## Determination of the biaxial strain in the (001) plane at which ZrIr3 (Cu3Au type) attains a target density

The biaxial strain in the (001) plane at which the density of ZrIr3 (Cu3Au type) reaches 18.30 g/cm³, within 0.05 g/cm³, was sought by calculations at the LDA level with VASP. Calculations can be performed only at the following settings: -1.5, 0, +1.5 and +3 %.

Initially, +1.5 % was used, and 18.13 g/cm³ was obtained.
A value that is too low has been obtained up to this point. Since stretching a crystal usually lowers its density, the setting -1.5 % is selected next, and the result is 18.66 g/cm³.
A linear estimate from the two most recent runs gives about +0.5 %. Since 0 % is the nearest available setting, it was used. The result was 18.40 g/cm³.
The search is ended without a suitable setting. For the neighbouring settings 0 % and +1.5 %, results on either side of 18.30 g/cm³ were obtained, and neither lies within the tolerance. The nearest result, 18.40 g/cm³, was given by 0 %. Linear interpolation between the two places the target at about +0.6 %.